**MoSeS (single layer): minimum direct gap controlled by biaxial strain in its plane**

At which biaxial strain in its plane does MoSeS (single layer) attain a minimum direct gap of 1.419 eV, to within 0.020 eV? This was determined from vdW-DF-cx calculations performed with SIESTA 5.4.2. Calculations are available only at the following settings: 0, +1, +2 and +3 %.

The first setting, 0 %, gives a value of 1.656 eV. A value above the target at the limiting setting restricted the search to the settings on the opposite side. Accordingly, +2 % was chosen for the second run, and it gave 1.455 eV. The direction was correct but the step too small, and a further run at +3 % yields 1.365 eV. Neither +2 % nor +3 %, although adjacent and bracketing the target of 1.419 eV, yields a result within the tolerance. The closest is obtained with +2 %, at 1.455 eV. A linear estimate between the two results gives about +2.4 % for the point at which the target would be met.